Calculations with r2SCAN, run in VASP, were used to find the biaxial strain in the (10-10) plane that brings the density of ZnCd2Hg3Te6 (P3m1) to 6.535 g/cm³, allowing a deviation of 0.010 g/cm³. For this question the available runs cover 0, +1.2, +2.4 and +3.6 % only.

Starting at 0 %, the calculation gives 6.693 g/cm³. The value so far is too high, and since stretching a crystal usually lowers its density, the next setting to try is +1.2 %, which gives 6.614 g/cm³. A linear estimate from the last two results puts the target near +2.4 %, so the next run is at +2.4 %, the closest setting available, and gives 6.534 g/cm³. The value is close enough to the target of 6.535 g/cm³, which ends the search after three runs.